For Mg2C3 (Pnnm), the aim is to locate the biaxial strain in the (001) plane at which the maximum zone-centre phonon frequency without LO shift equals 1784 cm⁻¹ within 2 cm⁻¹. The runs below were done with PBEsol in VASP. For this question the available runs cover -3.6, -2.4, -1.2 and 0 % only.

At 0 %, the starting point, the calculation yields 1744 cm⁻¹. The opening run sat at the end of the available range and fell short of the target. Only one direction is left to try, so -2.4 % follows, with a result of 1772 cm⁻¹.

By a linear estimate from the last two runs, the target should lie near -3.4 %. Using the closest available setting, -3.6 %, gives 1784 cm⁻¹. This result lies within the tolerance, and the search ends.